Using LDA in SIESTA 5.4.2, we search for the biaxial strain in the (110) plane that brings the volume per atom of Mg2GeO4 (spinel) to 10.168 Å³, accepting any result within 0.020 Å³. We can run the calculation at -1, 0, +1 and +2 %, but not at settings between these values.

The first run, at 0 %, gives 9.900 Å³. Our current value was too low. Physics helps here: stretching a crystal usually gives it more volume. That fixes the side of the next setting, +1 %, and the run there gave 10.038 Å³. Drawing a straight line through the last two results puts the target at roughly +1.9 %. The next run was therefore at +2 %, the nearest available setting, and gives 10.180 Å³. This result is inside the tolerance, so the search is complete.

The runs described so far are summarised below, in the order in which we made them.

```
strain (%)  volume per atom (Å³)
0                          9.900
1                         10.038
2                         10.180
```